Using VASP 6.6.1 with HSE06, the workflow calculates the band gap of 12 crystals of three elements one by one until it finds a value of 4.225 eV, within 0.200 eV. A prior relaxation with PBEsol provided the crystal structures on which these calculations are based. For all candidates the mean atomic mass is known in advance, as the following table shows.

| candidate | structure | mean atomic mass (u) |
|---|---|---|
| AlInBi2 | P3m1 | 139.94 |
| NdBrO | Cmme | 80.05 |
| Pb2SeS | Pmm2 | 131.36 |
| BaRuO3 | cubic perovskite | 57.28 |
| LiCoO2 | R-3m | 24.47 |
| ZrHf3N4 | Cmmm | 85.34 |
| MoTeS | F-43m | 85.20 |
| AlGa2P3 | Cm | 43.23 |
| Sc2InN3 | Pmmm | 41.13 |
| Na3LiCl4 | Pm-3m | 27.21 |
| TiC2O6 | C2 | 18.65 |
| Ga2InP3 | P3m1 | 57.86 |

Earlier results for crystals of three elements indicate that a higher mean atomic mass mostly goes with a smaller band gap, and the workflow uses this to choose among the candidates.

The first calculation, for AlGa2P3, yields 2.300 eV. The result falls short of the target, so the search moves to TiC2O6, whose mean atomic mass of 18.65 u is lower. It gives 4.977 eV. The linear estimate from the last two results is a mean atomic mass of about 25.55 u. Among those left, LiCoO2 lies closest (24.47 u) and gives 4.193 eV. Since the result lies within the tolerance around the target of 4.225 eV, this crystal is the one sought, and the search is complete.